Suppose we need TiCoAs (half-Heusler) with a minimum direct gap of 2.130 eV, within 0.007 eV. Which pressure achieves this? Calculations with PBE in CP2K will tell. Calculations are available only at the following settings: 0, 2.5, 5 and 10 GPa.

We begin at 0 GPa and obtain 1.992 eV. Since the opening run sat at an end of the available settings and fell short of the target, the search can move in one direction only. The next candidate is 5 GPa, which yields 2.075 eV.

The linear estimate from the last two runs is about 8.3 GPa. Taking the nearest setting, 10 GPa, we find 2.126 eV. Since this result is within the tolerance of the target, no further run is needed.

Each run described so far appears in the following table, in order of execution.

| pressure (GPa) | minimum direct gap (eV) |
|---|---|
| 0 | 1.992 |
| 5 | 2.075 |
| 10 | 2.126 |